## Screening films with (100) faces for a given net spin moment per atom

To find a net spin moment per atom of 0.76 μB, within 0.03 μB, among 12 films with (100) faces, I ran LDA calculations in GPAW for one candidate after another. The crystal structures had been relaxed with PBEsol before these calculations. For each candidate, the density of states near the Fermi level from earlier calculations is as follows.

```
candidate,crystal structure,film,DOS within 0.2 eV of the Fermi level (states/eV per atom)
CoRuSi2(100),P2_1,9.1 Å,0.488
BaFe2AsP(100),I4mm,3.8 Å,0.949
Co3Pd2Ir(100),–,"8 Å, Ir at the surface",1.354
TiVSi2(100),–,"7 Å, V at the surface",0.921
AlFe2B2(100),Cmmm,7.2 Å,0.732
Ni2Pd(100),Immm,6.5 Å,1.867
CaFe2As2(100),I4/mmm,7.9 Å,0.923
Fe2TeSe(100),Pmmn,5.8 Å,1.129
Mo2SeO3(100),–,"9 Å, Se at the surface",0.739
InCo2Au(100),–,"7 Å, Co at the surface",1.685
Mo2SO3(100),–,"9 Å, S at the surface",0.732
V2W5Si5Ge3(100),–,"8 Å, V at the surface",0.747
```

Earlier results for films with (100) faces show that those with a higher density of states near the Fermi level mostly also have a larger net spin moment per atom, and this is used to guide the choice of candidates.

The first candidate is Mo2SO3(100), with a calculated net spin moment per atom of 0.20 μB.

Since the result is below the target, I chose a crystal with a higher density of states near the Fermi level, namely Fe2TeSe(100) (1.129 states/eV per atom), which gave 0.76 μB.

With this result, the crystal sought has been found, after two runs.